Log: band gap of NbVO5 (Cm) as a function of thickness of a film with (010) faces

I want to find the thickness of a film with (010) faces at which the band gap of NbVO5 (Cm) reaches 2.298 eV, within 0.020 eV, using SCAN calculations in VASP 6.6.1. Before these runs, the structures were relaxed with PBE. For this, I am restricted to runs at 3.7, 5.6, 7.5 and 9.3 Å.

Starting at 5.6 Å, I get 2.368 eV. The value is above the target. To find out which way to move, I ran 9.3 Å, which gives 2.027 eV.

I picked 7.5 Å, between 5.6 Å and 9.3 Å, because the target lies between their results. It gives 2.285 eV. This is within tolerance, so the search ends after three runs.